## Selecting the pressure for a given volume per atom in La2TiRuO6 (Fm-3m)

At which pressure does the volume per atom of La2TiRuO6 (Fm-3m) come to 12.1 Å³, within a tolerance of 0.1 Å³? Calculations with PET-OMat-S, carried out in UPET, are used to answer this. Runs were possible at 0, 5, 10 and 15 GPa only, and the discussion below is confined to these settings.

At 0 GPa, the initial calculation yields a value of 12.4 Å³. At 5 GPa, the calculation gives 12.1 Å³. This setting was selected because the preceding value was too high and because pressure lowers the volume per atom. This lies within the tolerance, and the search therefore ends after two runs.